For YCd3 (Fm-3m), a density of 8.33 g/cm³ is wanted, within 0.02 g/cm³. The pressure that gives it is found from r2SCAN+rVV10 calculations in VASP. Available settings: 0, 1, 2, 3 and 4 GPa. No other settings can be run.

The starting point is 0 GPa. There, 7.93 g/cm³ is found.

1 GPa is chosen next. The reason is that the current value is too low and pressure raises the density. The run at 1 GPa gives 8.04 g/cm³.

By a linear estimate, about 3.6 GPa is needed. This is rounded to 4 GPa. There, 8.34 g/cm³ is obtained.

With this, the tolerance is met after three runs. No further runs are made.